The strain along [1-100] under uniaxial stress at which the band gap of BN (P6_3/mmc) reaches 5.11 eV, within 0.01 eV, is sought by calculations with G0W0@PBE in VASP 6.6.1. Prior to these calculations, the structures had been relaxed with rev-vdW-DF2. Calculations are available for -0.8, 0, +0.8 and +1.6 % only.

The first calculation, at +0.8 %, results in 5.03 eV. The value is too low. Since one run does not show which way to go, a second run is made at 0 %, giving 5.08 eV. A linear estimate from the last two runs places the target at about −0.48 %, so the nearest available setting, −0.8 %, is used. It gives 5.11 eV. This result lies within the tolerance, so no further runs are made.